This study seeks the share of Mg replaced by Hf that brings the Young's modulus of MgB2 (P6/mmm) to 489 GPa, within 10 GPa, by means of PBEsol calculations with VASP. The available runs are restricted to settings of 0, 33.3, 66.7 and 100 %.

The first run, at 0 %, gives 288 GPa. A result that is too low at the outermost setting leaves only one direction open. The subsequent run therefore used 66.7 %, for which the value was 485 GPa. This falls within the tolerance, and the search is accordingly concluded.